The task: find the biaxial strain in the (001) plane that gives InP (zinc blende) an in-plane stress of -0.624 GPa, within 0.060 GPa. We use CHGNet 0.3.0 in the chgnet package. The available runs use -2, -1, +1 and +2 %, and nothing lies in between.

We start at +2 % and obtain 0.606 GPa. At this point the value is too high. The next run uses -1 %, because more stretching needs more tensile stress, and it gives -0.406 GPa. From a straight line through the last two points, the target lies at about -1.6 %. The nearest setting, -2 %, gives -0.663 GPa. That is close enough to the target of -0.624 GPa, and the search ends here.